Among 10 crystals that contain lead, which one has a density of 10.15 g/cm³, to within 0.10 g/cm³? Each candidate is calculated in turn with MACE-MPA-0, using MACE.

The table below lists the mean atomic mass of each candidate, which is already known.

| candidate | structure | mean atomic mass (u) |
|---|---|---|
| BaPbS2O8 | Pmc2_1 | 44.72 |
| Pb5SeS4 | C2/m | 124.32 |
| NiPb3P4 | I-42m | 100.52 |
| SnPb6Se7 | I4/mmm | 136.76 |
| MgAuPb8 | C222 | 187.89 |
| Ge2SnPb5C4 | P3m1 | 112.33 |
| Pb4TeSeS2 | Fmm2 | 137.44 |
| CoPb2TeO6 | Fm-3m | 69.69 |
| In3Ru2Pb | Pmna | 125.63 |
| Li2SnPbO4 | P-6m2 | 50.47 |

Earlier results for crystals that contain lead show that those with a higher mean atomic mass mostly have a higher density, and we use this to guide the choice. We start with Pb5SeS4. Its density is calculated to be 7.41 g/cm³. The value lies below the target, and the next choice is therefore MgAuPb8, with a higher mean atomic mass of 187.89 u. Its result is 10.15 g/cm³. As this falls within the tolerance, the search ends with this crystal, after two runs in total.